# SiGeO4 (Cmmm): solving for the biaxial strain in the (001) plane at a wanted minimum direct gap

Target: minimum direct gap of SiGeO4 (Cmmm) equal to 5.3 eV within 0.1 eV, varying biaxial strain in the (001) plane. Method HSE06@PBE, code GPAW 26.7.0. Structures were not relaxed at this level but taken from a PBEsol relaxation. Only -1.5, 0, +1.5 and +3 % can be run, and nothing in between.

A first run at +1.5 % yields 4.8 eV. The value is below target. To find the direction, a second run at +3 % gives 4.7 eV. That step went the wrong way, so next is 0 %, on the other side: 5.0 eV. The change was in the right direction but too small. A run at -1.5 % gives 5.3 eV. The target was 5.3 eV, and this result is within the tolerance, which ends the search.